**Setting the mean nearest-neighbour distance of NiCuO2 (I4_122) through the biaxial strain in the (100) plane**

The mean nearest-neighbour distance of NiCuO2 (I4_122) should reach 1.8919 Å, within 0.0010 Å. The biaxial strain in the (100) plane needed for this is found from r2SCAN calculations in the unnamed plane-wave code. Calculations are available only at the following settings: 0, +1, +2 and +3 %.

Starting at 0 %, the value comes out as 1.8847 Å. It is known that stretching a crystal usually moves its atoms apart. As the value is too low, the search moves to +2 % and obtains 1.8954 Å. Drawing a straight line through the last two results puts the target near +1.3 %. At +1 %, the nearest setting, the value is 1.8899 Å. Between the adjacent settings +1 % and +2 % the result passes through 1.8919 Å, but neither setting gives a value within the tolerance. The best available choice is +1 %, at 1.8899 Å. The target would be reached at about +1.4 % on a straight line between the two results.